Using GPAW at the LDA level, I search 9 crystals of space group Cm for a band gap of 1.23 eV, with a tolerance of 0.08 eV, calculating one candidate at a time. The geometries come from an earlier relaxation with PBEsol, not from the method used for the properties.

Below, the candidates are listed with their mean atomic mass, which is already known.

| candidate | mean atomic mass (u) |
|---|---|
| In2SiGeO7 | 40.2 |
| Zn3CdTe4 | 102.4 |
| GaInSb2 | 107.0 |
| GaAl3As4 | 56.3 |
| SiSn | 73.4 |
| Mg3Zn2SnO6 | 34.9 |
| Hg2SeS | 128.1 |
| Al2GaInN4 | 36.8 |
| AlIn4As2P3 | 72.9 |

Among crystals of space group Cm, a higher mean atomic mass has mostly gone with a smaller band gap in earlier results, and I rely on this to choose among the candidates.

I start with GaInSb2, whose band gap comes out as 0.00 eV.

The result falls short of the target. I therefore choose GaAl3As4, whose mean atomic mass is lower at 56.3 u, and obtain 1.23 eV.

The calculation for GaAl3As4 gives 1.23 eV and thus meets the target. In total, I needed two runs.